For ScIn3N4 (Cm), we seek the biaxial strain in the (001) plane at which the minimum direct gap comes to 0.776 eV within 0.006 eV, using PBE calculations in GPAW. The crystal structures had been relaxed beforehand with PBEsol. Calculations are available only at 0, +0.8, +1.6 and +2.4 %, so the answer must be chosen from these settings.

At +2.4 %, the starting point, the result is 0.703 eV. The value from the first run, made at a limiting setting, falls below the target. The search therefore continues on the only side left, where +0.8 % gives 0.820 eV. A linear estimate from the last two results puts the target at about +1.40 %, so the run is made at +1.6 %, the closest setting available, and gives 0.773 eV. The result is within the tolerance, which ends the search after three runs.